# Screening of films with (110) faces that contain copper for work function

The objective is to find, among 10 films with (110) faces that contain copper, a crystal whose work function is 4.467 eV within 0.020 eV. Each candidate is calculated separately with PBE in VASP. Values of the mean nearest-neighbour distance from earlier calculations are available for all candidates and are tabulated below.

| candidate | crystal structure | film | mean nearest-neighbour distance (Å) |
|---|---|---|---|
| AlInCu(110) | half-Heusler | 10.8 Å | 2.622 |
| Al3InCu2(110) | Fmm2 | 6.5 Å | 2.572 |
| AlNiCu(110) | Imm2 | 10.5 Å | 2.469 |
| Al2CuRu(110) | Cmme | 8.7 Å | 2.525 |
| CuSe2(110) | Pa-3 | 8.7 Å | 2.412 |
| AlCu(110) | P4/mmm | 10.3 Å | 2.597 |
| MnAlInCu(110) | P4mm | 4.2 Å | 2.585 |
| ScInCu2(110) | Heusler | 9.1 Å | 2.753 |
| CoCu2(110) | fluorite | 7.8 Å | 2.399 |
| CuPd2(110) | – | 8 Å, Cu at the surface | 2.578 |

Within films with (110) faces that contain copper, earlier results show a smaller work function for most of those with a larger mean nearest-neighbour distance. This serves as a guide in choosing among the candidates.

The initial candidate is CuPd2(110), which gives 4.752 eV.

The result lies above the target, so AlInCu(110) is taken next because of its larger mean nearest-neighbour distance of 2.622 Å. It gives 4.359 eV.

Drawing a straight line through the two most recent results gives a mean nearest-neighbour distance of roughly 2.610 Å. Among those left, AlCu(110) (2.597 Å) is nearest and yields 4.514 eV.

The search is closed without a match. Based on the results obtained and the rule used to guide the search, the desired crystal should have a mean nearest-neighbour distance between 2.597 Å and 2.622 Å, but none of the remaining candidates falls in that range. The closest result was that of AlCu(110), at 4.514 eV.